### Search among crystals that contain tin for a crystal with a given minimum direct gap

Aim: a crystal among 9 crystals that contain tin with a minimum direct gap of 1.04 eV, within 0.04 eV. Method: rev-vdW-DF2 in Quantum ESPRESSO 7.5, one candidate at a time. Before starting, I collect the known formation energy of each candidate from earlier calculations in a table.

```
candidate   structure  formation energy (eV/atom)
GeSn2Se6        P-31m                       -0.25
Ge2SnTeSe2       P3m1                       -0.27
Sn2SbS2I3      Cmc2_1                       -0.60
Ge7SnSe6S2         Pm                       -0.29
SnPbI4           P2/m                       -0.87
GeSnS2         P2_1/m                       -0.48
SnPSe3           C2/m                       -0.21
ZrSn2S6         P-3m1                       -0.91
PtSn2S6          C2/m                       -0.53
```

For crystals that contain tin, earlier results show the formation energy and the minimum direct gap mostly moving in opposite directions: a higher formation energy, a smaller minimum direct gap. I choose the candidates with this in mind.

The first candidate is SnPbI4, which gives 1.89 eV. The last value is too high. I continue with GeSnS2, whose formation energy of -0.48 eV/atom is higher, and get 1.02 eV. This is the crystal sought. The search is complete.